### A scan over the pressure to reach a wanted change in volume per atom for VReTe3S (P3m1)

We want to find the pressure that brings the change in volume per atom of VReTe3S (P3m1) to −6.635 %, give or take 0.300 %, using r2SCAN+D3(BJ) in VASP. Runs can be done at 1, 2, 3 and 4 GPa, but not at any setting in between or beyond.

A first calculation at 4 GPa yields −8.406 %. The first run used the setting at one end of the range, and its value came out too low. That leaves only settings on one side, so the next run uses 2 GPa. It gives −5.017 %. A linear estimate from the last two runs points to about 3.0 GPa. We use 3 GPa, the nearest setting we can run, and obtain −6.828 %. That meets the target: at 3 GPa the result is −6.828 %, after three runs in total.